## Finding the biaxial strain in the (001) plane that gives WP2 (Cmc2_1) a wanted mean nearest-neighbour distance

We want the mean nearest-neighbour distance of WP2 (Cmc2_1) to be 2.276 Å, within 0.001 Å, and vary the biaxial strain in the (001) plane to get there. The calculations use r2SCAN in the unnamed plane-wave code. The available settings are -2, -1, 0, +1 and +2 %. Runs at other values are not possible.

Run 1 is at 0 %. It gives 2.267 Å. The value so far is too low. Since stretching a crystal usually moves its atoms apart, the next setting should lie on the side that corrects this, so the next run uses +2 %. It gives 2.280 Å. A straight line through the last two runs reaches the target at about +1.4 %. The nearest available setting is +1 %, which gives 2.275 Å. This is within the tolerance, so the search stops here.